In this exercise, the mean nearest-neighbour distance of 12 crystals of space group C2/m is calculated one at a time with r2SCAN in VASP 6.6.1 until one comes within 0.0400 Å of 2.1654 Å.

The following table gives the mean atomic mass, which is known in advance for all candidates:

\begin{tabular}{lr}
\hline
candidate & mean atomic mass (u) \\
\hline
ZrHf2C3 & 80.7 \\
TaGaO4 & 52.4 \\
Sc2Sn2O7 & 39.9 \\
KTlO & 86.5 \\
ZnCd5Te6 & 116.1 \\
NbNO & 41.0 \\
Y3In4N7 & 58.9 \\
HfNb5N6 & 60.6 \\
Zn2Pb3Te4Se & 134.2 \\
Ca2TaBiO6 & 56.6 \\
WMo5N6 & 62.3 \\
Rb6Br5Cl & 79.0 \\
\hline
\end{tabular}

In earlier results for crystals of space group C2/m, crystals with a higher mean atomic mass mostly show a larger mean nearest-neighbour distance. That is the rule used here to select candidates.

The first candidate is Rb6Br5Cl, with a mean nearest-neighbour distance of 3.5194 Å. Since the result is too high, we pick a crystal with a lower mean atomic mass, namely Sc2Sn2O7 (39.9 u), and get 1.9719 Å. Taking a straight line through the last two points, the target falls at a mean atomic mass of about 44.8 u. Nearest among the rest is NbNO at 41.0 u, giving 1.9254 Å. For NbNO, the value moved the wrong way. The mean atomic mass alone does not decide the outcome, so we keep going. Since the result is too low, we pick a crystal with a higher mean atomic mass, namely Ca2TaBiO6 (56.6 u), and get 2.0955 Å. From a linear estimate based on the last two results, the target lies near a mean atomic mass of 63.0 u. We take WMo5N6 (62.3 u) and get 2.1668 Å. Since the result lies within the tolerance, the search is over and this crystal is the one sought.